### Searching crystals of three elements for a given transverse speed of sound

Which crystal, of 11 crystals of three elements, reaches a transverse speed of sound of 4.31 km/s, within 0.08 km/s? Candidates are calculated singly with MACE-MPA-0 in MACE 0.3.16.

Below is the mean nearest-neighbour distance for each candidate, as found in earlier calculations.

| candidate | structure | mean nearest-neighbour distance (Å) |
|---|---|---|
| KLuTe2 | R-3m | 3.17 |
| SrCd2As2 | P-3m1 | 2.85 |
| Ag5PdSn2 | Pmm2 | 2.89 |
| ThCdIr | P-62m | 2.90 |
| Co2CuW | P3m1 | 2.52 |
| SnPTe3 | P2_1/c | 2.58 |
| Cd4Te3Se | P-43m | 2.78 |
| Ni3IrSi8 | Cmmm | 2.36 |
| ZrHf5N6 | P4/mmm | 2.26 |
| NbMoN2 | Pmma | 2.20 |
| SnPb2Se4 | Ama2 | 2.70 |

Among crystals of three elements, a larger mean nearest-neighbour distance has mostly gone with a lower transverse speed of sound in earlier results. The choice follows this trend.

First: KLuTe2. Result: 1.72 km/s.

That is too low, so the next candidate has a smaller mean nearest-neighbour distance: Ni3IrSi8, at 2.36 Å. It gives 2.68 km/s.

Since the value is too low, NbMoN2 is tried next for its smaller mean nearest-neighbour distance of 2.20 Å. It gives 4.32 km/s.

That matches 4.31 km/s within the tolerance. The search stops after three runs.